### A worked example: biaxial strain in the (0001) plane and the minimum direct gap of AlGaO3 (R3c)

Here we search for one setting. What biaxial strain in the (0001) plane brings the minimum direct gap of AlGaO3 (R3c) to 3.96 eV? We accept any result within 0.03 eV. The runs use GPAW with PBE. Before these calculations, each structure was relaxed with PBEsol. The available settings are -1.5, -0.75, 0, +0.75 and +1.5 %. No values in between can be computed here.

Our starting point is +1.5 %. There the value is 3.75 eV. The first run sat at the edge of the available settings. Its result was too low, so every remaining candidate lies on one side. We try +0.75 % and get 3.94 eV. This is within the tolerance, and the search ends. In total we made two runs.